## Worked exercise: setting the mean nearest-neighbour distance of Ca2AsCl (P3m1) through the biaxial strain in the (0001) plane

Task: find the biaxial strain in the (0001) plane that gave Ca2AsCl (P3m1) a mean nearest-neighbour distance of 2.8227 Å, to within 0.0020 Å. The calculations were done with PBEsol in VASP. Calculations were limited to the settings -1.5, 0, +1.5 and +3 %.

The first run, at 0 %, gave 2.8098 Å. Given a value that was too low, and given that stretching a crystal usually moves its atoms apart, the search moved to +1.5 %. The calculation returned 2.8184 Å. The result had moved towards the target without reaching it, so +3 % was tried next, with 2.8272 Å as the result. The settings +1.5 % and +3 % were neighbours, and the target of 2.8227 Å lay between their results. Neither result fell within the tolerance, so the search ended without a match. The closer of the two was +1.5 %, with 2.8184 Å. A straight line between the two results reached the target at about +2.2 %.